For MgSe (wurtzite), the thickness of a film with (10-10) faces is sought at which the mean nearest-neighbour distance equals 2.5361 Å to within 0.0020 Å. Each run uses PBEsol in VASP 6.6.1. Calculations are available only at 7.3, 11, 14.6 and 18.3 Å.

We start at 7.3 Å, which gives 2.4966 Å.

The value from the first run, at the end of the range, is too low. The search therefore continues on the one remaining side with 14.6 Å, which yields 2.5289 Å.

This step was in the right direction but too short. Continuing to 18.3 Å gives 2.5368 Å.

The target value 2.5361 Å is reached within the tolerance, which ends the search.